Calculations with PBE0@PBE in GPAW 26.7.0 locate the biaxial strain in the (0001) plane at which the minimum direct gap of ZnHgS2 (P3m1) comes to 1.985 eV, accepting a deviation of 0.005 eV. The calculations start from structures relaxed with LDA. We compute this quantity only at -1.6, -0.8, 0, +0.8 and +1.6 %.

The first run, at 0 %, gives 1.950 eV. The value falls short of the target. Since one run does not reveal the direction, we calculate a second point at +0.8 % and obtain 1.972 eV.

A straight line through the last two runs reaches the target at about +1.27 %. The nearest available setting, +1.6 %, gives 1.984 eV. This result lies within the tolerance, and the search ends.